Target: a density of 14.971 g/cm³ for W4MoN5 (P-6m2), within 0.040 g/cm³, reached by adjusting the biaxial strain in the (0001) plane. Method: PBE, in CP2K 2026.2. Within this protocol, a run can be made at each of -2, -1, 0, +1 and +2 %, and at no setting outside this list.

Starting at 0 %, the result is 14.558 g/cm³. The present result is too low, and stretching a crystal usually lowers its density. This points to -2 % as the next setting. There the value comes out at 14.952 g/cm³. The result lies close enough to the target of 14.971 g/cm³, and the search stops after two runs.